## Matching a target minimum direct gap within crystals that contain oxygen

Search among 9 crystals that contain oxygen for a minimum direct gap of 2.88 eV within 0.09 eV, calculating one candidate at a time with HSE06 in VASP. Structures were relaxed beforehand with PBE. Each candidate with its known mean atomic mass:

| candidate | structure | mean atomic mass (u) |
|---|---|---|
| AlInO3 | R3c | 38.0 |
| Si3GeO8 | C2 | 23.7 |
| AlInO3 | R-3c | 38.0 |
| RhAgO2 | R-3m | 60.7 |
| Zr2HfTiO8 | Cmmm | 44.7 |
| Al2GaInO6 | R3 | 33.5 |
| ScInCu2O4 | P-31m | 43.9 |
| ZrTi3O8 | P-4m2 | 30.2 |
| SnSiO4 | F222 | 35.1 |

The choice is guided by earlier results for crystals that contain oxygen: where the mean atomic mass is higher, the minimum direct gap is mostly smaller.

1. Run 1 is Si3GeO8, with minimum direct gap at 6.56 eV.
2. The result is too high, so RhAgO2 follows, its mean atomic mass higher at 60.7 u. Result 2.46 eV.
3. That is too low, so the next candidate has a lower mean atomic mass: Zr2HfTiO8, with 44.7 u. It gives 4.16 eV.

The search stops here. Judging by the results so far and the rule that guided the search, the wanted crystal has a mean atomic mass between 44.7 u and 60.7 u. None of the candidates not yet tried is in that range. The closest so far is RhAgO2, with 2.46 eV.